The question is which strain along [0001] under uniaxial stress brings the band gap of BaTiO3 (R3m) to 2.207 eV, with a tolerance of 0.020 eV. It is answered with PBEsol calculations in Quantum ESPRESSO. The available settings are limited to -3, -1.5, 0, +1.5 and +3 %.

The search begins at 0 %, which gives 2.328 eV. A second run at -3 % is needed to establish the direction, since the first value is too high. It gives 2.111 eV. From a straight line through the two latest points, the target lies at about -1.7 %. At -1.5 %, the nearest setting, the result is 2.220 eV. With this result the target of 2.207 eV is met within the tolerance, after three runs in total.